### Tuning the lattice parameter c of PdTe2 (CdI2 type) by varying the pressure

The aim of this part was to find the pressure at which the lattice parameter c of PdTe2 (CdI2 type) reached 5.016 Å, within 0.007 Å. To answer this, calculations were run with PBEsol in VASP 6.6.1. For this question, the available settings were 0, 0.5, 1 and 2 GPa, and each run used one of these values.

At 0 GPa, the first calculation gave 5.074 Å.

At this point the value was too high. From physics, pressure usually shortens the lattice parameters. Following this, 0.5 GPa was run next and gave 5.054 Å.

A linear estimate from the last two runs put the target at about 1.45 GPa. The closest setting available was 1 GPa, and the run there gave 5.035 Å.

The last step had gone in the right direction but not far enough, so the next run was at 2 GPa, further on. This gave 4.998 Å.

Although the target of 5.016 Å fell between the results of 1 GPa and 2 GPa, neither of these neighbouring settings came within the tolerance, so the search found no setting. The nearest result was 4.998 Å, obtained with 2 GPa. Linear interpolation placed the target at roughly 1.51 GPa.

The table below gives every run that was made, in the order in which it was done.

\begin{tabular}{lr}
\hline
pressure (GPa) & c (Å) \\
\hline
0 & 5.074 \\
0.5 & 5.054 \\
1 & 5.035 \\
2 & 4.998 \\
\hline
\end{tabular}